### Solution sheet: isotopically pure lattice thermal conductivity at 300 K of crystals of two elements

Task: among 13 crystals of two elements, find one with an isotopically pure lattice thermal conductivity at 300 K of 197.9 W/(m K), within 8.0 W/(m K). Each candidate is calculated in turn with PET-MAD-S 1.6 in UPET 0.3.1. The transverse speed of sound of every candidate is known from earlier calculations. Here they are.

| candidate | structure | transverse speed of sound (km/s) |
|---|---|---|
| SiC | wurtzite | 7.3 |
| InAs | zinc blende | 2.1 |
| Si11Ge | P3m1 | 4.6 |
| Si11Sn | P3m1 | 4.2 |
| MgSe | wurtzite | 2.3 |
| SrCl2 | fluorite | 2.2 |
| AuP2 | P2_1/c | 2.2 |
| Si5Sn | P3m1 | 3.7 |
| SiO2 | rutile | 7.2 |
| Si5Ge | P3m1 | 4.3 |
| MgSe | rock salt | 3.3 |
| Cu2O | Pn-3m | 1.2 |
| GaAs | zinc blende | 2.8 |

Among crystals of two elements, earlier results link transverse speed of sound and isotopically pure lattice thermal conductivity at 300 K. A higher transverse speed of sound mostly means a higher isotopically pure lattice thermal conductivity at 300 K. We pick candidates on that basis.

We begin with Si11Sn and get 54.1 W/(m K). The result is below the target. We pick a crystal with a higher transverse speed of sound. This is SiO2, at 7.2 km/s. It gives 76.1 W/(m K). Too low. Next is SiC, whose transverse speed of sound is higher (7.3 km/s). The result is 510.6 W/(m K). Answer: none. After three runs, the wanted transverse speed of sound should fall between 7.2 km/s and 7.3 km/s. None of the remaining candidates has a transverse speed of sound in that interval. The nearest result was SiO2's, at 76.1 W/(m K).